Selecting among crystals that contain tin by their density

The question addressed here is which of 11 crystals that contain tin reaches a density of 3.5 g/cm³, allowing a deviation of 0.3 g/cm³. Candidates were calculated singly with PBE in VASP.

The known mean atomic masses of the candidates are as follows.

| candidate | structure | mean atomic mass (u) |
|---|---|---|
| ZrRuSn2O6 | R3m | 53 |
| HgSnCO | R3m | 87 |
| SrSnS3 | Amm2 | 61 |
| Si2Ge4SnPb | Pm | 84 |
| Li2MgSn | Heusler | 39 |
| HfSnO4 | P2_12_12 | 60 |
| ZnCdSn2O4 | Imm2 | 60 |
| Pt6SiGeSn | P-6 | 154 |
| SnPb4S5 | I4/mmm | 111 |
| BaSnSO2 | P4/mmm | 64 |
| Ag2AuSn | Amm2 | 133 |

In earlier results for crystals that contain tin, crystals with a higher mean atomic mass have mostly shown a higher density. This observation is used to choose among the candidates.

The value obtained for HgSnCO, the starting candidate, is 8.4 g/cm³. To lower the result, a candidate with a lower mean atomic mass is needed. Li2MgSn, at 39 u, gives 3.5 g/cm³. This crystal meets the target within the tolerance and is the one sought.